Question: at which share of As replaced by Sb does the lattice parameter a of Al5As4P (Imm2) reach 4.19 Å, within 0.01 Å? Calculations with PBEsol in GPAW are used to find out. Runs can be done only at 0, 25, 50, 75 and 100 %.

Run 1, at 0 %, yields 3.99 Å. Too low on the first run, which already used an extreme setting. The remaining choices all lie on one side. Trying 50 %: 4.12 Å.

Straight-line estimate: 77 %. The run at 75 %, nearest to it, yields 4.19 Å. Close enough to 4.19 Å. Stopped after three runs.